## Screening crystals of space group R-3m for a target effective electron mass

This section searches 10 crystals of space group R-3m for one with an effective electron mass of 0.59 mₑ, within 0.04 mₑ, calculating one candidate at a time with WC in SIESTA. The table below lists the band gap of each candidate, taken from earlier calculations.

\begin{tabular}{lr}
\hline
candidate & band gap (eV) \\
\hline
K2LiLuCl6 & 4.98 \\
Cs2LiLuCl6 & 5.13 \\
KBiO2 & 0.89 \\
Al3GaAg4O8 & 1.24 \\
NaAuBr2 & 0.84 \\
Na4HgSb2 & 0.71 \\
Rb2LiLuCl6 & 5.07 \\
KLaSe2 & 2.17 \\
Na4HgAs2 & 0.54 \\
ScZn2Al3O8 & 3.66 \\
\hline
\end{tabular}

In earlier results for crystals of space group R-3m, those with a larger band gap were mostly the ones with a larger effective electron mass. This is used to pick the next candidate.

A first calculation, for Na4HgSb2, yields an effective electron mass of 0.17 mₑ.

For KLaSe2, chosen for its larger band gap of 2.17 eV after a result that was too low, the calculation gives 0.59 mₑ.

With this crystal found, the search is complete after two runs.